I want to find, among 9 crystals that contain tungsten, one with a maximum zone-centre phonon frequency without LO shift of 452 cm⁻¹, within 8 cm⁻¹. I compute the candidates one after another with optB88-vdW in CP2K. The table below lists the volume per atom of each candidate, taken from earlier calculations.

\begin{tabular}{lrr}
\hline
candidate & structure & volume per atom (Å³) \\
\hline
NbWTe4 & P-6m2 & 27.997 \\
AlWS4 & Cmmm & 19.297 \\
WMoS4 & P-6m2 & 18.266 \\
WO3 & P4/nmm & 13.973 \\
WSnS4 & P-6m2 & 20.625 \\
WS2 & P6\_3/mmc & 18.382 \\
HfWSe4 & Cm & 23.237 \\
WMoSe4 & P-6m2 & 21.525 \\
WMo3S8 & Imm2 & 18.486 \\
\hline
\end{tabular}

Earlier results for crystals that contain tungsten show that those with a larger volume per atom mostly have a lower maximum zone-centre phonon frequency without LO shift. I use this to guide the choice of the next candidate. For the first candidate, AlWS4, the result is 431 cm⁻¹. The last value is too low. I continue with WMo3S8, whose volume per atom of 18.486 Å³ is smaller, and get 451 cm⁻¹. WMo3S8 meets the target of 452 cm⁻¹ with 451 cm⁻¹. The search took two runs.